### Adjusting strain along [110] under uniaxial stress to set the minimum direct gap of LiSbO2 (P4mm)

Calculations with rev-vdW-DF2 in VASP 6.6.1 were used to find the strain along [110] under uniaxial stress at which the minimum direct gap of LiSbO2 (P4mm) came to 1.725 eV, to within 0.007 eV. Runs were available for -1.6, -0.8, 0, +0.8 and +1.6 %, and only for these.

At 0 %, the starting point, the result was 1.768 eV.

Too high so far. The direction could not be told from one run, so a run at +0.8 % was added, which gave 1.729 eV. With this the target of 1.725 eV was met within the tolerance, and the search stopped.